Which pressure gives ScAlN2 (P3m1) a maximum zone-centre phonon frequency without LO shift of 755.9 cm⁻¹ within 5.0 cm⁻¹? Runs with PBEsol in the unnamed code answer this. Runs are possible only at 0, 5, 10, 15 and 20 GPa.

First run at 0 GPa gives 658.6 cm⁻¹.
Since the first run, at an extreme setting, fell short, the remaining candidates all lie on one side. 10 GPa gives 713.3 cm⁻¹.
By a straight line through the last two runs, the target lies at about 17.8 GPa. Run at 20 GPa, the nearest available: 756.8 cm⁻¹.
The search is complete after three runs, as this result lies within tolerance.